### Target band gap of Cd2PI (P3m1): search over thickness of a film with (11-20) faces

Sought: the thickness of a film with (11-20) faces that gives Cd2PI (P3m1) a band gap of 2.259 eV, within 0.060 eV. All runs were made with PBEsol in VASP 6.6.1. No settings other than 4.3, 6.5, 8.7 and 10.9 Å were considered in the calculations.

First, a run at 8.7 Å is performed, giving 1.342 eV.
The value is too low. Since one run does not show which way to go, a second run is made at 6.5 Å. It gives 1.542 eV.
Since the target was approached but not reached, the setting is moved further, to 4.3 Å. This gives 2.262 eV.
The target 2.259 eV is thereby reached within the tolerance, and no further runs were made.